### Screening crystals of space group R-3m for a given maximum zone-centre phonon frequency without LO shift

The aim is to find, among 10 crystals of space group R-3m, one whose maximum zone-centre phonon frequency without LO shift equals 495 cm⁻¹ within 10 cm⁻¹. Candidates are calculated one at a time with MACE-MPA-0+D3(BJ), using MACE.

Earlier calculations provide the volume per atom of each candidate, listed as follows.

| candidate | volume per atom (Å³) |
|---|---|
| LiCoO2 | 8.3 |
| Sb2TeSe2 | 27.9 |
| YSc2In2N5 | 12.4 |
| Bi2S3 | 25.8 |
| P2Te2Se | 23.2 |
| HfIN | 20.5 |
| Bi2Se3 | 28.3 |
| MgCl2 | 21.9 |
| CoAgO2 | 10.7 |
| Bi2Te3 | 33.9 |

The choice of candidates follows a trend from earlier results for crystals of space group R-3m: a larger volume per atom mostly comes with a lower maximum zone-centre phonon frequency without LO shift. As the first candidate, Bi2S3 has a maximum zone-centre phonon frequency without LO shift of 270 cm⁻¹. Being below the target, the result calls for a smaller volume per atom. The next candidate, CoAgO2 at 10.7 Å³, gives 490 cm⁻¹. This matches the target of 495 cm⁻¹, so the search ends with this crystal.